Matching the electron affinity of Ge4Te2SeS (single layer) to a target value through the biaxial strain in its plane

The aim is an electron affinity of 4.142 eV for Ge4Te2SeS (single layer), within 0.010 eV. The biaxial strain in its plane required is searched for with LDA in GPAW. Calculations are available for 0, +1, +2 and +3 % only.

The search is started at +2 %, which gives 4.096 eV. With the value too low and only one run available, the direction is unknown. A second run is therefore made at +1 %, giving 4.043 eV. A straight line through the last two runs reaches the target at about +2.9 %. The nearest available setting, +3 %, gives 4.144 eV. With this, the tolerance is satisfied. In total, three runs were made.